At what biaxial strain in the (010) plane does the volume per atom of WMoSi4 (Cmme) come to 13.559 Å³, within a tolerance of 0.040 Å³? This is settled by calculations at the PBEsol level in GPAW. Calculations are, however, available only at -2, -1, 0, +1 and +2 %, so the answer must be drawn from these settings alone.

At 0 %, the calculation yields 13.366 Å³.

Because stretching a crystal usually gives it more volume, a value that is too low indicates which side of the range to explore. The next run, at +2 %, yields 13.812 Å³.

Taking the last two results to lie on a straight line gives an estimate of about +0.9 %, and the run is made at the nearest available setting, +1 %. It gives 13.586 Å³.

The target of 13.559 Å³ is thereby met to within the tolerance, and the search stops here.